The aim here is to find the biaxial strain in the (0001) plane at which the volume per atom of ScFe2 (P6_3/mmc) comes to 14.51 Å³, within 0.03 Å³. Each step is a PET-OMat-S calculation run in UPET. Calculations are available only at -1, 0, +1 and +2 %, so the answer has to be one of these settings.

At +1 %, the starting point, the result is 14.29 Å³. Because stretching a crystal usually gives it more volume and the current value is too low, the search moves to +2 %. The result there is 14.49 Å³. This lies within the tolerance, so 14.51 Å³ counts as reached after two runs in total.